# Progress report: biaxial strain in the (0001) plane and the density of LuMnCoO4 (R3m)

My target is a density of 6.92 g/cm³ for LuMnCoO4 (R3m), with a tolerance of 0.02 g/cm³. I vary the biaxial strain in the (0001) plane and calculate each setting with PET-OMat-S in UPET. I have set up calculations at -4.5, -3, -1.5 and 0 % only. Settings between these values are not possible.

My first calculation was at 0 %. The result is 6.76 g/cm³. The value so far was too low. Since stretching a crystal usually lowers its density, I moved to -1.5 %, on the side this points to, and obtained 6.87 g/cm³. I kept going in the same direction, to -3 %, since the last step was not large enough. This gave 6.98 g/cm³. The search stops here without success. Between the neighbouring settings -3 % and -1.5 %, the result passes the target of 6.92 g/cm³, but neither of them comes within the tolerance. Of the two, -1.5 % is closer, giving 6.87 g/cm³. Linear interpolation between their results puts the target at about -2.2 %.